## Search among crystals of space group R-3m that contain phosphorus for a target band gap

The task is to find which of 9 crystals of space group R-3m that contain phosphorus has a band gap of 0.85 eV, within 0.05 eV. The band gap is calculated for one candidate at a time, with PBEsol in CP2K 2026.2. The table shows the mean nearest-neighbour distance for each candidate. These values were obtained in earlier calculations.

```
candidate,mean nearest-neighbour distance (Å)
MgGeP2,2.588
Ba2PI,3.314
Sr2PI,3.134
Cs4GaPCl12,2.529
Mg2PI,2.765
K4CdP2,2.907
K4ZnP2,2.825
K4HgP2,2.907
SrP2C,2.008
```

For crystals of space group R-3m that contain phosphorus, earlier results link mean nearest-neighbour distance and band gap. A higher value of one mostly comes with a higher value of the other. The choice of candidates follows this.

1. The search starts with Mg2PI. The result is 0.51 eV.
2. The result is too low. So the search turns to a larger mean nearest-neighbour distance. The choice is K4CdP2, at 2.907 Å. Its result is 0.84 eV.

This is within the tolerance. This crystal is the one sought.